Control of the biaxial strain in the (001) plane to set the volume per atom of C (diamond)

At which biaxial strain in the (001) plane does C (diamond) attain a volume per atom of 5.61 Å³ (tolerance 0.03 Å³)? This is addressed with MACE-MPA-0 calculations performed in MACE. Calculations are available only at the following settings: -3, -1.5, 0, +1.5 and +3 %.

The search starts at 0 %, giving 5.72 Å³. The result so far is too high. Given that stretching a crystal usually gives it more volume, -1.5 % is chosen next and yields 5.60 Å³. This agrees with the target within the tolerance. The search ends after two runs. An interpolated value of about -1.37 % corresponds to exactly 5.61 Å³.